For CsLiPb2Cl6 (P4/mmm), the pressure that gives a density of 4.10 g/cm³, within 0.04 g/cm³, is sought with PBE calculations in VASP. Runs can be made at 0, 1.5, 3, 4.5 and 6 GPa and at no other settings.

A first calculation at 0 GPa yields 3.45 g/cm³. The value so far is too low. Since pressure raises the density, the next run uses 1.5 GPa, which gives 3.68 g/cm³. A straight line through the last two runs reaches the target at about 4.2 GPa. The nearest available setting, 4.5 GPa, gives 4.07 g/cm³. This is within tolerance of the target, 4.10 g/cm³, and the search ends after three runs.